The target is a transverse strain of 0.223 % for In2Te3 (R-3m), with a tolerance of 0.040 %. The strain along [0001] under uniaxial stress is varied between runs, each calculated with r2SCAN+D3(BJ) in the unnamed plane-wave code. At settings other than -2.4, -1.2, +1.2 and +2.4 %, no runs could be done.

The search begins at +2.4 %, where the result is -0.375 %. It is known that a crystal that is stretched in one direction usually shrinks across it. With the current value too low, the search therefore moves to +1.2 %, where the result is -0.195 %.

A linear estimate from the last two results places the target near -1.6 %. The run is made at -1.2 %, the closest available setting, and yields 0.237 %. The deviation from the target is now within the tolerance, and the search is concluded.